Among 8 crystals of two elements, one with a minimum direct gap within 0.2 eV of 1.5 eV is sought. Calculations are performed with PBE+D3 in CP2K for a single candidate at a time. The crystal structures used in these calculations had previously been relaxed with LDA.

The following table gives the known mean atomic mass for every candidate.

| candidate | structure | mean atomic mass (u) |
|---|---|---|
| GaSb | wurtzite | 95.7 |
| Ba3Si2 | P4_32_12 | 93.6 |
| Ge3N4 | P31c | 39.1 |
| Ba3Sn2 | P4_32_12 | 129.9 |
| Ba3Pb2 | P4_32_12 | 165.3 |
| Sn3N4 | P31c | 58.9 |
| SiO2 | P4_32_12 | 20.0 |
| Si3N4 | P31c | 20.0 |

For crystals of two elements, earlier results indicate that the minimum direct gap is mostly smaller where the mean atomic mass is higher. This trend is used to choose the next candidate.

The search begins with GaSb, which gives 0.2 eV. This is too low, so a crystal with a lower mean atomic mass is taken next. The choice is Ge3N4, with a mean atomic mass of 39.1 u, and it gives 2.6 eV. The last two results, joined by a straight line, point to a mean atomic mass of about 65.0 u. Calculation for the nearest remaining candidate, Sn3N4 with 58.9 u, returns 0.6 eV. No untried candidate has a mean atomic mass between 39.1 u and 58.9 u, which is the range indicated by the results so far and by the rule guiding the search. The search is therefore closed after three runs. The closest result was 0.6 eV, for Sn3N4.